Defect formation energy of gallium vacancies: search for a target value

The aim is a crystal among 13 gallium vacancies whose defect formation energy is 7.5 eV, within 0.4 eV. The defect formation energy is obtained with PBEsol in the unnamed code for one candidate after another. Earlier calculations provide the outward shift of the neighbours of all candidates. They are listed here.

| candidate | crystal structure | defect | mean outward shift of neighbours (Å) |
|---|---|---|---|
| Al2Ga2GeO8 | C2/m | Ga vacancy, cell of 25 atoms | 0.104 |
| GaIn3Sb3P | Pmm2 | Ga vacancy, cell of 31 atoms | -0.396 |
| Ga2In2Te5S | Cm | Ga vacancy (site 2 of 2), cell of 29 atoms | -0.055 |
| Ga4Ru3 | C2/m | Ga vacancy (6-fold site), cell of 34 atoms | -0.077 |
| Al2Ga2SnO8 | C2/m | Ga vacancy, cell of 38 atoms | 0.174 |
| AlGaO3 | R-3 | Ga vacancy, cell of 39 atoms | 0.134 |
| Ti5Ga4 | P6_3/mcm | Ga vacancy (8-fold site), cell of 35 atoms | -0.112 |
| AlGa | Pm | Ga vacancy (next to 5 Al and 7 Ga), cell of 31 atoms | -0.078 |
| Ba2GaSnP | P2_1/m | Ga vacancy, cell of 29 atoms | -1.936 |
| AlGa3In4N8 | Cm | Ga vacancy (site 3 of 3), cell of 31 atoms | 0.263 |
| TaGa2SbO8 | Cmmm | Ga vacancy, cell of 23 atoms | 0.115 |
| GaInO3 | Cm | Ga vacancy (4-fold site), cell of 29 atoms | 0.387 |
| Al2GaInN4 | Cm | Ga vacancy (site 2 of 2), cell of 31 atoms | 0.206 |

Among gallium vacancies, a larger outward shift of the neighbours has mostly gone with a higher defect formation energy in earlier results. The search uses this to pick the next candidate.

First, the Ga vacancy in GaIn3Sb3P is calculated: 2.0 eV. Since the value is below the target, the Ga vacancy in GaInO3 is chosen for its larger outward shift of the neighbours of 0.387 Å. Its result is 8.8 eV. The last two results, joined by a straight line, point to an outward shift of the neighbours of about 0.237 Å. The Ga vacancy in AlGa3In4N8, at 0.263 Å, is the closest left and gives 7.5 eV. The crystal matches the target of 7.5 eV. The search ends after three runs.